# Which of the crystals of space group R-3m meets a target effective electron mass?

From a pool of 9 crystals of space group R-3m, one candidate at a time is calculated with PBEsol in GPAW, with the goal of finding an effective electron mass of 1.412 mₑ to within 0.020 mₑ.

The candidates are listed below together with their band gap, as obtained in earlier calculations.

| candidate | band gap (eV) |
|---|---|
| RbNaI2O8 | 2.10 |
| HfSn3S8 | 0.61 |
| YCuS2 | 1.68 |
| NaIF2 | 2.40 |
| CsNaI2O8 | 2.18 |
| KNaI2O8 | 2.05 |
| Cs4HfPbCl12 | 1.69 |
| CsPt2Te3 | 0.58 |
| RbIF2 | 2.50 |

In the case of crystals of space group R-3m, earlier work shows that a larger band gap is largely associated with a larger effective electron mass, and the search is steered accordingly. For the first candidate, RbNaI2O8, the calculated effective electron mass is 0.590 mₑ. As this falls short of the target, a crystal with a larger band gap is chosen next: NaIF2, with 2.40 eV, which gives 0.726 mₑ. With the value too low, a larger band gap is sought, and RbIF2 (2.50 eV) is selected. It returns 1.408 mₑ. This crystal therefore meets the criterion of 1.412 mₑ, and the search concludes after three runs.